Finding the shear strain between [100] and [010] that gives Sc3InN4 (Pmmm) a chosen minimum direct gap

The question here is at which shear strain between [100] and [010] the minimum direct gap of Sc3InN4 (Pmmm) reaches 0.646 eV, within 0.007 eV. I answered it with PBEsol calculations in Quantum ESPRESSO 7.5. These calculations start from structures that had already been relaxed with PBE. Runs are possible only at the following settings: 0, +1.5, +3 and +4.5 %.

The first run, at 0 %, gives 0.686 eV. A value above the target at the end of the range leaves only one direction open. The run with +3 % comes next and gives 0.596 eV.

Following a straight line through the last two points, the target lies near +1.3 %. The next run is therefore at +1.5 %. It gives 0.648 eV. This value is close enough to 0.646 eV. No further runs are needed.